Target: a formation energy of −0.3322 eV/atom, within 0.0300 eV/atom, among 12 crystals of space group Ama2. Candidates are run one by one with PBEsol in VASP.

The candidates and their known mean atomic masses:

| candidate | mean atomic mass (u) |
|---|---|
| Mg2SiSnN4 | 31.4 |
| MgAg2SnTe4 | 108.6 |
| Cu2HgSnTe4 | 119.6 |
| ZnGa2S4 | 47.6 |
| Cu2HgSiTe4 | 108.3 |
| Cu2HgGeTe4 | 113.8 |
| Cu2ZnSnS4 | 54.9 |
| Li2HgSiSe4 | 69.8 |
| Mn2FeSn | 71.1 |
| ZnBePb2As4 | 98.6 |
| LiNbAlP3 | 36.6 |
| ZnCu2PbS4 | 66.0 |

The choice is guided by earlier results for crystals of space group Ama2: where the mean atomic mass is higher, the formation energy is mostly higher as well.

ZnBePb2As4 is run first and yields 0.0291 eV/atom. Too high, so next is ZnCu2PbS4, with its lower mean atomic mass (66.0 u). It comes out at −0.3353 eV/atom. The match to −0.3322 eV/atom identifies this crystal as the one sought. Two runs were made in all.